We want to find, among 10 crystals of space group C2, one with a maximum zone-centre phonon frequency without LO shift of 1448.56 cm⁻¹, give or take 30.00 cm⁻¹. Candidates are calculated one after another with MACE-MPA-0 in MACE. The following table lists the candidates together with their mean atomic mass, known beforehand.

```
candidate     mean atomic mass (u)
ZnAu2SiSe2S2                    89
Zr2GeO6                         39
ZnAg2SiSe2S2                    66
ZnCu2SiSe2S2                    55
NaYC2O6                         23
TiTa2Si4Ge2                     74
CdCu2GeSe2S2                    67
TaNbAg2O6                       59
Si2GeO6                         25
Ga6AsP5                         54
```

The choice is guided by earlier results for crystals of space group C2, in which candidates with a higher mean atomic mass mostly have a lower maximum zone-centre phonon frequency without LO shift. The search begins with CdCu2GeSe2S2, giving 309.07 cm⁻¹. This is below the target, so we move to a crystal with a lower mean atomic mass, namely NaYC2O6 (23 u), which gives 1458.48 cm⁻¹. That matches the target of 1448.56 cm⁻¹, and the search stops after two runs.